Which of 12 crystals that contain tellurium has a maximum zone-centre phonon frequency without LO shift of 153 cm⁻¹, within 30 cm⁻¹? We calculate the maximum zone-centre phonon frequency without LO shift one candidate at a time with CHGNet 0.3.0 in the chgnet package. Earlier calculations already provide the bulk modulus for every candidate, listed here.

| candidate | structure | bulk modulus (GPa) |
|---|---|---|
| Sr3TeO6 | R-3 | 95 |
| MoTeO6 | P4/mmm | 169 |
| Fe3TeO6 | R3 | 110 |
| MgZnTe2O8 | P2 | 106 |
| Li2TiTeO6 | Pmm2 | 92 |
| MoTe2O9 | Cmmm | 116 |
| Bi2TeO2 | I4/mmm | 71 |
| MgTe | zinc blende | 57 |
| ZnTeO4 | P2/c | 98 |
| PbTe | rock salt | 35 |
| MoTe2O9 | P4/mmm | 169 |
| Sr3FeTeO7 | I4mm | 90 |

Among crystals that contain tellurium, a higher bulk modulus has mostly gone with a higher maximum zone-centre phonon frequency without LO shift in earlier results, and the search uses this as a guide.

1. We begin with Sr3TeO6, which gives 678 cm⁻¹.
2. To bring the value down, the next candidate has a lower bulk modulus. This is PbTe at 35 GPa, giving 27 cm⁻¹.
3. From the last two results, a linear estimate points to a bulk modulus of roughly 47 GPa. Among those left, MgTe is closest with 57 GPa. It returns 166 cm⁻¹.

With this, the crystal that was looked for is found.